Which of the crystals that contain beryllium has the wanted refractive index?

This example searches among 9 crystals that contain beryllium. The goal is a refractive index of 2.20, within 0.02. Each run calculates one candidate with r2SCAN in the unnamed code. Each candidate's band gap is known from earlier calculations and is shown in the table.

\begin{tabular}{lr}
\hline
candidate & band gap (eV) \\
\hline
BeAl2SiN4 (I-42m) & 4.04 \\
ZnBeSe2 (R3m) & 2.90 \\
Zn3Be3TeSe5 (Cm) & 2.48 \\
Zn3Be3Te4Se2 (P1) & 2.35 \\
BeO (P4\_2/mnm) & 8.09 \\
MgBe2As2 (P-3m1) & 0.86 \\
Mg3BeTe4 (P-43m) & 2.94 \\
BeAg2GeS4 (I-4) & 1.96 \\
BeCdSeS (Pmm2) & 2.04 \\
\hline
\end{tabular}

Among crystals that contain beryllium, a larger band gap mostly goes with a lower refractive index. This is known from earlier results, and it guides our choice. The first candidate is Zn3Be3Te4Se2. Its refractive index comes out as 2.64. The value is above the target. The next candidate should have a larger band gap. We take BeAl2SiN4, whose band gap is 4.04 eV. The result is 2.07. Fit a straight line to the last two results. The target then lies at a band gap of roughly 3.65 eV. So we take Mg3BeTe4, whose band gap is 2.94 eV. It gives 2.33. Summary of the search. Lower bound on the band gap: 2.94 eV. Upper bound: 4.04 eV. Both bounds follow from the results so far and the search rule. Untried candidates in this range: none. Closest result: Mg3BeTe4, with 2.33.